### A target maximum atomic spin moment among crystals of space group P4mm

This search goes through 14 crystals of space group P4mm to find a maximum atomic spin moment of 6.53 μB, within 0.20 μB. One candidate is calculated at a time, using PBE+U in VASP.

Known values of the volume per atom, from earlier calculations, are listed for each candidate below.

```
candidate	volume per atom (Å³)
BaEu3Cl4F4	21.30
Ba2Sr3Cr5O15	12.11
KV2FeO6	14.79
TlCo2BiO6	13.52
Na2NiCuF6	12.77
Na2MnCuF6	14.03
NaV2SbO6	13.75
La3ScMn2O8	14.28
NaTi2FeO6	13.30
Eu2Cu4Si3Ge	17.47
La3GdBr4O4	24.21
Gd2Ga7Au	20.06
EuScNi4B4	12.00
Ba3EuF8	18.02
```

The search relies on a trend seen in earlier results for crystals of space group P4mm. Those with a larger volume per atom mostly have a larger maximum atomic spin moment.

For a start, La3GdBr4O4 is taken. Its maximum atomic spin moment is 6.84 μB.

Too high. The search moves to a smaller volume per atom and takes BaEu3Cl4F4 (21.30 Å³). Its result is 6.74 μB.

A linear estimate through the last two points gives a volume per atom of about 15.19 Å³. The nearest candidate still untried is KV2FeO6, at 14.79 Å³, and it gives 4.17 μB.

Joining the last two results by a straight line suggests a volume per atom of about 20.77 Å³. Gd2Ga7Au, at 20.06 Å³, is the nearest remaining candidate and gives 6.94 μB.

The last two results, on a straight line, point to a volume per atom of about 19.28 Å³. Among those left, Ba3EuF8 is closest with 18.02 Å³. Its result is 6.74 μB.

The value lies above the target, so the next candidate needs a smaller volume per atom. Eu2Cu4Si3Ge, with 17.47 Å³, gives 6.67 μB.

This crystal meets the target, which ends the search after six runs.